Problem: find the thickness of a film with (110) faces at which the minimum direct gap of InAs (zinc blende) reaches 1.45 eV within 0.06 eV. The minimum direct gap is calculated with LDA in VASP. The geometries were taken from a prior relaxation with PBE. Calculations are available only at the following settings: 4.4, 8.8, 13.1 and 17.5 Å.

Starting at 8.8 Å, the result is 0.69 eV.
Too low. With one point the direction is undetermined, so the next run is at 17.5 Å: 0.23 eV.
The previous step went the wrong way. Reversing direction, a run at 4.4 Å gives 1.45 eV.
The result lies within the tolerance, so the search ends here.